To find the strain along [1-100] under uniaxial stress that brings the volume per atom of Si3Ge5 (P3m1) to 21.764 Å³ (within 0.020 Å³), I ran a series of PET-MAD-S 1.6 calculations with UPET 0.3.1. The settings available are 0, +1.2, +2.4 and +3.6 %. No other values can be run.

The run at +3.6 % is the starting point, and it yields 22.206 Å³. At this point the result is too high. The physics helps here: stretching a crystal usually gives it more volume. So +1.2 % is the sensible next step, and it returns 21.906 Å³.

The linear estimate through the last two runs is about +0.1 %. Running the nearest setting, 0 %, gives 21.765 Å³. The result is within the tolerance around the target, which ends the search after three runs.

To keep things easy to follow, all runs are collected below in the order they were done.

| strain (%) | volume per atom (Å³) |
|---|---|
| 3.6 | 22.206 |
| 1.2 | 21.906 |
| 0 | 21.765 |